Searching crystals that contain lithium for a wanted formation energy

We search 12 crystals that contain lithium for one with a formation energy of -2.184 eV/atom, allowing 0.100 eV/atom either way. Each candidate is calculated on its own, with LDA in SIESTA. From earlier calculations we already know the mean nearest-neighbour distance of each candidate. Here they are:

| candidate | mean nearest-neighbour distance (Å) |
|---|---|
| LiAu2Sn2Pb (R3m) | 2.74 |
| Li2AuSb (F-43m) | 2.80 |
| LiMg7 (P-6m2) | 3.07 |
| LiSbS2 (Pmmm) | 2.43 |
| Li2Be2GeS (P4mm) | 2.36 |
| NaLiTaNbO6 (R3) | 1.96 |
| BaLi4MgSi2 (Pmm2) | 2.68 |
| LiCo2Si (Heusler) | 2.32 |
| LiAu2F4 (spinel) | 1.99 |
| Li2AuAsTe4 (P-42m) | 2.65 |
| Ba2LiReO6 (Fm-3m) | 2.09 |
| Li3ClO (Pm-3m) | 2.06 |

To choose well, we use what earlier results show for crystals that contain lithium, namely that a larger mean nearest-neighbour distance mostly comes with a higher formation energy. First we calculate BaLi4MgSi2 and get a formation energy of -0.246 eV/atom. That is too high, so next we try a crystal with a smaller mean nearest-neighbour distance: Li3ClO, whose mean nearest-neighbour distance is 2.06 Å. It gives -2.143 eV/atom. This crystal matches the target of -2.184 eV/atom, so we are done after two runs.